### Finding the thickness of a film with (11-20) faces at which Ga2SbAs (R3m) reaches a target ionisation energy

At which thickness of a film with (11-20) faces does the ionisation energy of Ga2SbAs (R3m) reach 4.72 eV, within 0.02 eV? This section answers the question with PBE calculations in the unnamed code. Calculations are available only at 4.2, 6.4, 8.5 and 10.6 Å.

A first calculation at 4.2 Å yields 5.02 eV.

A value that is too high at the extreme setting of the range leaves only one direction open. The search continued with 8.5 Å and obtained 4.72 eV.

This meets the target 4.72 eV within the tolerance, and no further run is needed.